We have 9 crystals of space group P6/mmm and want the one whose density of states near the Fermi level is 0.48 states/eV per atom, within 0.02 states/eV per atom. Each candidate gets its own SCAN calculation in VASP 6.6.1, one after another. To start with, this is the mean nearest-neighbour distance of each candidate from earlier calculations:

```
candidate	mean nearest-neighbour distance (Å)
Zr	2.985
HfSi2	2.500
ScB2	2.048
MoB2	1.960
CdCu5	2.478
ScC2	1.892
TaAl2	2.636
LaPd5	2.746
TaC2	2.050
```

We lean on earlier results for crystals of space group P6/mmm here, which show that those with a larger mean nearest-neighbour distance mostly also have a higher density of states near the Fermi level.

The first candidate is ScC2, with a density of states near the Fermi level of 0.33 states/eV per atom. Since that is too low, TaC2, with a larger mean nearest-neighbour distance of 2.050 Å, is next. Result: 0.43 states/eV per atom. The value is too low. The next choice is therefore HfSi2, which has a larger mean nearest-neighbour distance of 2.500 Å, and its result is 0.49 states/eV per atom. This is the one we wanted, and the search ends after three runs.